**Which biaxial strain in the (001) plane gives GeO2 (Pccn) the mean nearest-neighbour distance I want**

The question here is which biaxial strain in the (001) plane gives GeO2 (Pccn) a mean nearest-neighbour distance of 1.7396 Å, within 0.0008 Å. I calculated it with PET-OMAD-S+D3(BJ) in UPET. Runs are possible at 0, +1.5, +3 and +4.5 % and at no other settings.

I started at +4.5 %, which gives 1.7459 Å. The result so far is too high. Since stretching a crystal usually moves its atoms apart, I moved to +3 %, which gives 1.7392 Å. The target of 1.7396 Å is met within the tolerance, and the search stops.